Of 9 films with (0001) faces, I want the one whose work function is 4.38 eV, within 0.03 eV. Calculations with PBEsol in the unnamed code are done for one candidate at a time.

The following table shows the mean nearest-neighbour distance of the candidates, as obtained in earlier calculations.

```json
[
  {"candidate": "Cu3Ge(0001)", "crystal structure": "P6_3/mmc", "film": "12.5 Å", "mean nearest-neighbour distance (Å)": 2.552},
  {"candidate": "WSiGe(0001)", "crystal structure": "P3_212", "film": "6.7 Å", "mean nearest-neighbour distance (Å)": 2.528},
  {"candidate": "Ag3Au2(0001)", "crystal structure": "–", "film": "12 Å, Ag at the surface", "mean nearest-neighbour distance (Å)": 2.865},
  {"candidate": "Lu(0001)", "crystal structure": "hcp", "film": "10.7 Å", "mean nearest-neighbour distance (Å)": 3.302},
  {"candidate": "Pt2Sn3(0001)", "crystal structure": "P6_3/mmc", "film": "13.0 Å", "mean nearest-neighbour distance (Å)": 2.719},
  {"candidate": "AgRu(0001)", "crystal structure": "–", "film": "9 Å, Ag at the surface", "mean nearest-neighbour distance (Å)": 2.613},
  {"candidate": "Hf5Sn6Sb4(0001)", "crystal structure": "–", "film": "13 Å, Sb at the surface", "mean nearest-neighbour distance (Å)": 2.936},
  {"candidate": "Te(0001)", "crystal structure": "P3_221", "film": "10.0 Å", "mean nearest-neighbour distance (Å)": 2.800},
  {"candidate": "Ti20Al9Ga6(0001)", "crystal structure": "–", "film": "11 Å, Ga at the surface", "mean nearest-neighbour distance (Å)": 2.707}
]
```

Among films with (0001) faces, the mean nearest-neighbour distance and the work function have mostly moved in opposite directions in earlier results: where the mean nearest-neighbour distance is larger, the work function is usually smaller. The search uses this as a guide.

AgRu(0001) is calculated first and gives 4.64 eV. Since the value is too high, a larger mean nearest-neighbour distance is needed. Te(0001) has 2.800 Å and gives 4.39 eV. So this is the crystal that fits the target of 4.38 eV. The search ends after two runs.